This search seeks the shear strain between [11-20] and [1-100] for which the mean nearest-neighbour distance of Ta6Co7 (R-3m) equals 2.5467 Å within 0.0010 Å. All runs are EAM calculations in LAMMPS. Only the settings 0, +2.25, +4.5 and +6.75 % are available for calculation.

A first calculation at 0 % gives 2.5551 Å. At the starting setting, which lies at one end of the range, the value came out too high. All remaining candidates lie on one side of this setting. Of these, +2.25 % was run next. Its result is 2.5465 Å. This result matches the target of 2.5467 Å within the tolerance. The search ends here, after two runs. Interpolation between the runs puts exactly 2.5467 Å at about +2.20 %.